Calculations with MACE-MPA-0 in MACE were used to determine at which strain along [010] under uniaxial stress the transverse strain of Ni4SiGe (Pmmn) came to 0.328 %, within 0.030 %. Only the settings -1.6, -0.8, +0.8 and +1.6 % were available for the runs.

The search began at +1.6 %, which gave -0.317 %. At this stage the result was too low. It is known that a crystal that is stretched in one direction usually shrinks across it, so the search moved to -0.8 %. There the value was 0.165 %.

A linear estimate from the last two runs put the target at about -1.61 %, so the next run was made at the nearest available setting, -1.6 %. It gave 0.332 %. That value was close enough to 0.328 %, and no further runs were made. In total the search took three runs.